In this example we search 11 crystals that contain cadmium for one with a band gap of 2.2 eV, within 0.1 eV. Each candidate's band gap is calculated in turn with r2SCAN in VASP 6.6.1. Earlier calculations provide the following values of the formation energy for the candidates.

\begin{tabular}{lrr}
\hline
candidate & structure & formation energy (eV/atom) \\
\hline
MgBeCd2S4 & P3m1 & -1.013 \\
ZnCdPb10Te12 & C2/m & -0.453 \\
Cd3Pd & Cu3Au type & -0.233 \\
MgCdTe2 & R3m & -0.809 \\
Cd4HgTeSe4 & Cm & -0.604 \\
CdAg2SiSe2S2 & C2 & -0.499 \\
Tl2CdSe2O6 & R-3m & -1.044 \\
MgCdO2 & R-3m & -2.089 \\
Cd3Sb2 & Pn-3m & 0.057 \\
NaCdSb & P4/nmm & -0.428 \\
SrCd2Si2 & P-3m1 & -0.032 \\
\hline
\end{tabular}

We can use earlier results for crystals that contain cadmium here: those with a higher formation energy mostly have a smaller band gap, so this guides the choice.

1. The first candidate is SrCd2Si2. Its band gap comes out as 0.0 eV.
2. Since the value is too low, we look for a lower formation energy. Tl2CdSe2O6 has -1.044 eV/atom, and its result is 3.5 eV.
3. A straight line through the last two results puts the target at a formation energy of about -0.668 eV/atom. Of the crystals left, Cd4HgTeSe4 comes nearest, with -0.604 eV/atom, and it gives 0.5 eV.
4. Using a linear estimate from the last two results, the target should lie at a formation energy of about -0.853 eV/atom. The nearest candidate left is MgCdTe2, at -0.809 eV/atom, which gives 1.8 eV.
5. A linear estimate from the last two results suggests a formation energy of about -0.872 eV/atom. Among those left, MgBeCd2S4 is nearest at -1.013 eV/atom. Its result is 2.2 eV.

That falls within the tolerance, so the search among the crystals is complete.